## Searching crystals of space group P-43m for a target maximum zone-centre phonon frequency without LO shift

The goal is a maximum zone-centre phonon frequency without LO shift of 301 cm⁻¹, within 10 cm⁻¹, among 14 crystals of space group P-43m. Each candidate is calculated in turn, using PBE in CP2K 2026.2.

Known values of the bulk modulus, taken from earlier calculations, are given for all candidates in the table.

| candidate | bulk modulus (GPa) |
|---|---|
| SnC7 | 265.3 |
| SrLi3GaTe4 | 30.2 |
| SrLi3InTe4 | 28.6 |
| SiSn3C4 | 136.1 |
| Si3Ge4Sn | 64.5 |
| NbAg3S4 | 22.2 |
| Si7Ge | 84.0 |
| Al4P3N | 97.4 |
| Si3Ge5 | 69.7 |
| Si3Sn5 | 47.7 |
| K4SnS4 | 15.7 |
| AlGa3P4 | 78.7 |
| SrLi3ScTe4 | 31.0 |
| SrLi3AlTe4 | 32.0 |

The choice is guided by earlier results for crystals of space group P-43m: where the bulk modulus is higher, the maximum zone-centre phonon frequency without LO shift is mostly higher as well.

We start with SiSn3C4, which gives 659 cm⁻¹. With the result too high, we turn to SrLi3InTe4, which has a lower bulk modulus (28.6 GPa). Result: 344 cm⁻¹. The value lies above the target. Next is K4SnS4, whose bulk modulus of 15.7 GPa is lower, and it gives 305 cm⁻¹. This crystal is the one sought, so the search ends after three runs.